**Screening of crystals that contain indium for a target effective electron mass**

Which of 10 crystals that contain indium has an effective electron mass of 0.436 mₑ, within 0.020 mₑ? Candidates are calculated one after another with AM05, run in VASP 6.6.1. A separate PBE relaxation preceded these calculations.

Earlier calculations give the following values of band gap for the candidates.

```
candidate	structure	band gap (eV)
AlIn4P5	Imm2	0.859
Li2GaInO4	P-6m2	2.088
Y3In2N5	R-3m	1.420
ScAl2In3N6	P31m	1.265
Al2Ga2InAs5	Cm	0.531
Y3Sc2Al6InN12	P31m	2.010
GaInAg2O4	P-6m2	0.314
AlIn2N3	P3m1	0.338
Li4AlGa2InO8	C2	2.839
ScInN2	R-3m	1.794
```

The choice was guided by earlier results for crystals that contain indium: where the band gap is larger, the effective electron mass is mostly larger as well.

For AlIn4P5, taken first, the effective electron mass is 0.075 mₑ. The result is too low, so a crystal with a larger band gap is taken next: Li2GaInO4, with 2.088 eV. It gives 0.321 mₑ. Linear estimate: a band gap of about 2.663 eV. Nearest remaining candidate: Li4AlGa2InO8, at 2.839 eV. Result: 0.436 mₑ. This crystal matches the target, so the search is stopped. Total: three runs.